You wanted to know at which share of Ge replaced by Si Ge (diamond) has a Poisson's ratio of 0.216, to within 0.004. I ran Tersoff in LAMMPS at several settings to find out. Only 0, 25, 62.5, 87.5 and 100 % are available as settings for these runs.

At 0 %, the first result was 0.195. After the first result came back too low at an end of the range, the search could only go one way. 62.5 % was next in line and returned 0.242.

Going by a straight line through the last two points, about 28 % should hit the target. The nearest setting, 25 %, gave 0.213. Since that falls inside the tolerance, no further runs were needed. In total it took three runs.